### Which of the crystals that contain tin has the wanted Young's modulus

I looked for a Young's modulus of 186 GPa, within 4 GPa, among 9 crystals that contain tin. Each candidate was calculated in turn, using PET-OMat-S in UPET.

From earlier calculations, the candidates have the following volumes per atom.

| candidate | structure | volume per atom (Å³) |
|---|---|---|
| V3Co3Si2GeSn | Pm | 14.3 |
| Ge5Sn2C | R3m | 23.4 |
| AuPtGe2Sn6 | P1 | 24.0 |
| HfSnS4 | Imma | 24.0 |
| SiGe5Sn6 | Cm | 29.7 |
| Si4Ge3SnPbC3 | Cm | 17.8 |
| TiSnP2N6 | Imm2 | 13.6 |
| Y2Re4GeSnC2 | Amm2 | 17.2 |
| SiSn2Pb | Pmm2 | 33.8 |

For crystals that contain tin, earlier results show a clear trend. A larger volume per atom usually means a lower Young's modulus. So I picked candidates with that in mind.

1. The first run was for HfSnS4. It gave a Young's modulus of 60 GPa.
2. The result was below the target. So I went to a smaller volume per atom and chose TiSnP2N6 (13.6 Å³). That gave 188 GPa.

TiSnP2N6 hits the target at 188 GPa, after two runs.